Finding a target shear modulus among crystals that contain lead

Which of 13 crystals that contain lead has a shear modulus of 62.7 GPa, within 3.0 GPa? This is answered by calculating the shear modulus of one candidate at a time, with PBEsol in Quantum ESPRESSO 7.5.

The table below lists the mean nearest-neighbour distance of each candidate, taken from earlier calculations.

```
candidate                   mean nearest-neighbour distance (Å)
Sn3PbO8 (Immm)                                             2.08
PbCl2 (fluorite)                                           3.00
CsPbCl3 (cubic perovskite)                                 3.04
HfPbO3 (cubic perovskite)                                  2.22
CsPbF3 (cubic perovskite)                                  2.60
YPd2Pb (Heusler)                                           2.94
Ba3PbTe4 (Pm-3m)                                           3.42
LaAlPbO4 (I4mm)                                            2.09
Pb2SeS (C2/m)                                              2.98
CaPbSe2 (P4/mmm)                                           3.00
Ca2PbN2 (I4/mmm)                                           2.26
SrTi2PbO6 (Fm-3m)                                          2.12
TlPbBr3 (cubic perovskite)                                 3.15
```

Within crystals that contain lead, previous results show an opposite trend between the two properties: as the mean nearest-neighbour distance increases, the shear modulus mostly decreases. The next candidate is chosen with this in mind.

1. The search starts with PbCl2, whose shear modulus turns out to be 12.8 GPa.
2. That is below the target. The next candidate therefore has a smaller mean nearest-neighbour distance: Ca2PbN2, at 2.26 Å, which gives 61.1 GPa.

It matches the target of 62.7 GPa, so the search ends here.